### A search of crystals that contain cadmium for a specified longitudinal speed of sound

Using PET-MAD-S 1.6 in UPET, the longitudinal speed of sound is calculated for one candidate after another, in order to find which of 11 crystals that contain cadmium reaches 3.0 km/s within 0.1 km/s. The mean atomic mass is known for every candidate and is given in the following table.

| candidate | mean atomic mass (u) |
|---|---|
| CdHg4Te4Se (P1) | 150 |
| CdGeCS (Pmm2) | 57 |
| Zn3Cd2TeSe4 (Imm2) | 86 |
| Zn6Cd2SeS7 (Cm) | 58 |
| MgCdHgTe3 (P3m1) | 120 |
| CdCu3SeS3 (Amm2) | 60 |
| Cd4Hg2Te3Se3 (P3m1) | 123 |
| Ba2CdSe2F2 (P-4m2) | 83 |
| Sr3CdF8 (C2/m) | 44 |
| Cd10Te8SeS (Pm) | 113 |
| MgCd2TeS2 (Cc) | 73 |

Among crystals that contain cadmium, the longitudinal speed of sound has in earlier results mostly fallen as the mean atomic mass rises, and the search is guided accordingly.

The search begins with CdGeCS. Its longitudinal speed of sound is calculated to be 5.2 km/s.

To lower the result, the search moves to a higher mean atomic mass: CdHg4Te4Se, with 150 u, gives 2.8 km/s.

Since the value is too low, a candidate with a lower mean atomic mass is chosen, namely Cd4Hg2Te3Se3 (123 u). The calculation gives 3.0 km/s.

The search is thus complete: this crystal meets the requirement within the tolerance.